Calculations with r2SCAN in the unnamed code were used to locate the biaxial strain in the (110) plane at which the maximum zone-centre phonon frequency without LO shift of GaP (zinc blende) came to 356 cm⁻¹, within 1 cm⁻¹. Only the settings -1, 0, +1 and +2 % were available for the calculations.

The search began at 0 %, which gave 360 cm⁻¹.

The value so far was too high, so a second calculation was performed at +1 % to determine the direction. This gave 356 cm⁻¹. This value fell within the tolerance, so the search was concluded after two runs.